This section follows a search among 12 crystals that contain arsenic for an estimated Vickers hardness of 4.3 GPa, within 0.1 GPa, in which the candidates are calculated one at a time with r2SCAN in the unnamed code.

Earlier calculations provide the volume per atom for every candidate, as collected below.

```
candidate          volume per atom (Å³)
Ga4Sb2AsP (Pm)                   24.942
AlGaInAs3 (Cm)                   24.547
In4SbAsP2 (Cm)                   28.660
Al5Sb4As (I-4)                   28.017
Ga2InAs2N (P3m1)                 20.555
AlAs (wurtzite)                  22.889
Al6Sb3As2P (P3m1)                25.644
Al3AsPN (P3m1)                   17.605
AlB2SbAsP (Cm)                   17.528
Al2AsP (P3m1)                    21.688
AlGa2As3 (I-4m2)                 22.800
Ga4SbAs2P (P-42m)                23.537
```

Earlier results for crystals that contain arsenic show that those with a larger volume per atom mostly have a lower estimated Vickers hardness. This guides the choice among the candidates.

The search starts with Ga4Sb2AsP, and the result is 6.3 GPa.

Since the result exceeds the target, we turn to a larger volume per atom and take Al5Sb4As, with 28.017 Å³, which gives 5.2 GPa.

To bring the result down, a crystal with a larger volume per atom is chosen, namely In4SbAsP2 at 28.660 Å³, and it yields 4.3 GPa.

That agrees with 4.3 GPa within the tolerance, so this crystal is the one we were looking for.